# Finding the share of Te replaced by S that gives BeTe (zinc blende) a target Young's modulus

At which share of Te replaced by S does the Young's modulus of BeTe (zinc blende) reach 109.66 GPa, within 3.00 GPa? I answer this with PBEsol calculations in VASP. I can give results for 0, 25, 50, 75 and 100 % only, since these are the settings at which runs are possible.

I start at 0 %, which gives 99.73 GPa. The first run uses the setting at one end of the range and gives a value that is too low. Only settings on one side remain, so 50 % comes next. It gives 123.27 GPa. The last two runs, joined by a straight line, point to about 21 %. I take 25 % as the nearest setting and obtain 110.49 GPa. This falls within the tolerance, so I ended the search.